Here we want to know what biaxial strain in the (10-10) plane brings the volume per atom of TaWC2 (R-3m) to 10.150 Å³, within a tolerance of 0.030 Å³. Each step is a calculation with PBEsol using CP2K. Keep in mind that runs can only be done at the following settings: -4.5, -3, -1.5 and 0 %.

Starting at 0 %, the result is 10.532 Å³. So far the value is too high. Since stretching a crystal usually gives it more volume, the next setting should lie on the side this points to, so we try -3 %. It gives 10.158 Å³. This result is close enough to the target of 10.150 Å³, and the search stops here after two runs.